This section determines the biaxial strain in the (001) plane that brings the density of Cs3ZnBr5 (I4/mcm) to 4.145 g/cm³ within 0.010 g/cm³. The calculations use r2SCAN in VASP. Our calculations admit no settings other than -4.5, -3, -1.5 and 0 %.

A first calculation at 0 % returns 4.024 g/cm³.

The value so far is too low. Since stretching a crystal usually lowers its density, the next run moves to −3 %, which gives 4.152 g/cm³.

The result is close enough to the target of 4.145 g/cm³, so no further run is needed.

Interpolation places the setting for exactly 4.145 g/cm³ at about −2.84 %.